## A search among films with (11-20) faces for a wanted band gap

The task is to find, among 16 films with (11-20) faces, one whose band gap equals 0.513 eV within 0.100 eV. Calculations with r2SCAN+D4 in the unnamed plane-wave code are done one candidate at a time.

The mean nearest-neighbour distance of each candidate is known from earlier calculations. The values are listed below.

| candidate | crystal structure | film | mean nearest-neighbour distance (Å) |
|---|---|---|---|
| MgCdS2(11-20) | P3m1 | 4.0 Å | 2.39 |
| CaCu2S2(11-20) | P-3m1 | 11.5 Å | 2.39 |
| GaAlAs2(11-20) | P3m1 | 4.0 Å | 2.39 |
| ZnHgO2(11-20) | P3m1 | 6.8 Å | 1.93 |
| Ga2O3(11-20) | R-3 | 7.6 Å | 1.84 |
| In3P2N(11-20) | P3m1 | 3.9 Å | 2.28 |
| MgO(11-20) | wurtzite | 9.9 Å | 1.93 |
| Ga5In10Sb4As11(11-20) | – | 11 Å, Sb at the surface | 2.56 |
| Li4CuAgSb2(11-20) | R3m | 9.2 Å | 2.63 |
| LaAlO3(11-20) | R-3c | 10.7 Å | 1.97 |
| GaSb(11-20) | wurtzite | 10.8 Å | 2.63 |
| GaCuO2(11-20) | R-3m | 7.4 Å | 1.86 |
| Ga2PN(11-20) | P3m1 | 7.0 Å | 1.99 |
| Al3Cu2(11-20) | P-3m1 | 4.1 Å | 2.48 |
| Zn2Cd2SeS3(11-20) | R3m | 6.0 Å | 2.37 |
| In5Sb2P3(11-20) | R3m | 6.5 Å | 2.62 |

We draw on earlier results for films with (11-20) faces. In these, a larger mean nearest-neighbour distance usually comes with a smaller band gap. The search is guided accordingly.

First, Ga2PN(11-20) is calculated. Its band gap is 1.422 eV.

Too high. We move to a larger mean nearest-neighbour distance and select In3P2N(11-20), with 2.28 Å. There the value is 1.944 eV.

Contrary to the guide, In3P2N(11-20) took us further from the target. Evidently the mean nearest-neighbour distance does not decide everything. We go on. Being above the target, this pointed towards a larger mean nearest-neighbour distance, so I took Li4CuAgSb2(11-20) next, with a mean nearest-neighbour distance of 2.63 Å, and got 0.496 eV.

This is the crystal we were looking for.